**Selecting from crystals that contain carbon by mean nearest-neighbour distance**

This workflow searches 10 crystals that contain carbon for one whose mean nearest-neighbour distance equals 2.26 Å to within 0.02 Å, calculating candidates one after another with MACE-MPA-0 in MACE.

The table below gives the mean atomic mass of each candidate, which is available before the search begins.

```
candidate           mean atomic mass (u)
LiTiCo6C2 (P4/mmm)                  43.2
WC (P6_3mc)                         97.9
GePb6C5 (P31m)                     114.7
HfTaSiC (P4/mmm)                    99.9
Hf2CN (R-3m)                        95.7
SiCO4 (Cc)                          17.3
Ti2Cr6CN3 (C2)                      38.5
W3MoC4 (Amm2)                       86.9
TaMoC2 (P-6m2)                      75.2
Ta2NbC3 (Immm)                      81.8
```

For crystals that contain carbon, a higher mean atomic mass has mostly been found together with a larger mean nearest-neighbour distance in earlier results. The search uses this to decide which candidate to calculate next.

The search starts with Ti2Cr6CN3, and the calculation gives 1.94 Å. Since the result lies below the target, a crystal with a higher mean atomic mass is taken next: Ta2NbC3, at 81.8 u, which gives 2.23 Å. Following a straight line through the previous two results, the target should lie at a mean atomic mass near 86.3 u. Of the crystals not yet calculated, W3MoC4 (86.9 u) is closest, giving 2.19 Å. For W3MoC4 the value moved away from the target, which the rule of thumb did not predict. The mean atomic mass therefore does not decide the outcome alone, and the search continues. Since the result lies below the target, a crystal with a higher mean atomic mass is taken next: Hf2CN, at 95.7 u, which gives 2.26 Å. This crystal is therefore the one the search was looking for, and the search ends after four runs.